### Finding the shear strain between [001] and [100] that gives AlGa2Sb2As (Imm2) the right mean nearest-neighbour distance

The question is which shear strain between [001] and [100] gives AlGa2Sb2As (Imm2) a mean nearest-neighbour distance of 2.5965 Å, within a tolerance of 0.0009 Å. Each step is a calculation with PBE, carried out in GPAW 26.7.0. Runs are available at 0, +1.5, +3 and +4.5 % and at no other settings.

The search begins at 0 %, where the result is 2.6030 Å.

The search began at the edge of the range, where the result turned out too high. That narrowed the options to settings on one side only, and the following run, with +3 %, gives 2.5901 Å.

A straight line through the last two runs reaches the target at about +1.5 %. The nearest available setting is +1.5 %, which gives 2.5964 Å.

This is within the tolerance of the target value, so no further runs are needed.